This entry follows a search among 13 crystals of space group Pmc2_1 for a band gap of 0.86 eV, to within 0.04 eV. Each candidate was calculated in turn with rev-vdW-DF2 in Quantum ESPRESSO. The formation energy of each candidate is known from earlier calculations and listed below.

| candidate | formation energy (eV/atom) |
|---|---|
| Ge4Se3S | -0.29 |
| NaBS2 | -0.71 |
| Ge4Te3Se | -0.14 |
| WMoP2I2 | -0.07 |
| GeSnTeS | -0.26 |
| Sn2TeSe | -0.36 |
| Pb2TeSe | -0.45 |
| GePbS2 | -0.52 |
| ReMoP2I2 | -0.03 |
| SrGeS2 | -1.38 |
| Sn2AsI | -0.17 |
| AgBS2 | -0.24 |
| AuBS2 | -0.08 |

Earlier data on crystals of space group Pmc2_1 point the way here. Those with a higher formation energy mostly show a smaller band gap.

1. The search begins with ReMoP2I2, which gives 0.00 eV.
2. Below the target, so the search turns to a lower formation energy. For NaBS2, with a formation energy of -0.71 eV/atom, the result is 0.37 eV.
3. The value falls short, which points to a crystal with a lower formation energy. Next is SrGeS2 (-1.38 eV/atom), giving 0.89 eV.

This crystal is the one we were looking for, so the search stops here.